## Finding the biaxial strain in the (110) plane at which Al2Pt (antifluorite) reaches a target Fermi velocity

For Al2Pt (antifluorite), we look for the biaxial strain in the (110) plane that gives a Fermi velocity of 10.180 ×10⁵ m/s within 0.020 ×10⁵ m/s. Each run is a calculation with r2SCAN in the unnamed code. The setup permits calculations at 0, +0.8, +1.6 and +2.4 %, and no other values can be chosen.

A first calculation is made at 0 %. The result is 10.364 ×10⁵ m/s. An initial value above the target, obtained at the limit of the range, left settings on only one side to try. Next was +0.8 %: 10.301 ×10⁵ m/s. The last two runs suggest, by a linear estimate, a setting of about +2.34 %. The closest one available is +2.4 %, and it yields 10.135 ×10⁵ m/s. A straight line through the last two runs reaches the target at about +1.97 %. The nearest available setting is +1.6 %, which gives 10.226 ×10⁵ m/s. Although the target of 10.180 ×10⁵ m/s lies between the results for +1.6 % and +2.4 %, which are adjacent among the available settings, neither is close enough. Setting +2.4 % comes closest, with 10.135 ×10⁵ m/s. Interpolating linearly, the target would be reached at about +2.00 %.